The task is to find, among 8 crystals of space group Pmmn, one whose density equals 4.40 g/cm³ within 0.30 g/cm³. Each candidate is calculated in turn with the unnamed code at the PBEsol level. For each candidate, the mean atomic mass is available in advance, as shown below.

\begin{tabular}{lr}
\hline
candidate & mean atomic mass (u) \\
\hline
Ti3Si & 42.92 \\
AlCu & 45.26 \\
Nb2O5 & 37.97 \\
CuIr & 127.88 \\
Mg2CdWTe6 & 111.05 \\
Hf2CN & 95.75 \\
Ti3Sn & 65.58 \\
Cd2TeS & 96.12 \\
\hline
\end{tabular}

The choice is guided by earlier results for crystals of space group Pmmn, in which the density is mostly higher where the mean atomic mass is higher.

A first calculation is made for CuIr, giving 16.32 g/cm³.

Since the result is too high, a lower mean atomic mass is required. The candidate Ti3Si (42.92 u) gives 4.72 g/cm³.

A straight line through the last two results puts the target at a mean atomic mass of about 40.58 u. Of the candidates left, Nb2O5 comes nearest, at 37.97 u. It gives 4.54 g/cm³.

The crystal looked for is thus identified, its result matching the target of 4.40 g/cm³.